## Finding the biaxial strain in the (0001) plane that gives Mg2SiSnO6 (R3) the wanted band gap

Our goal here: a band gap of 3.65 eV for Mg2SiSnO6 (R3), within 0.04 eV, by choosing the right biaxial strain in the (0001) plane. All runs are done with PBE in the unnamed plane-wave code. The settings we are able to run are -1.5, 0, +1.5 and +3 %, and no others.

The first run, at 0 %, gives 3.42 eV. The value is below the target, but from a single run we cannot tell the direction. A second run at −1.5 % gives 3.64 eV. The result lies within the tolerance, which completes the search.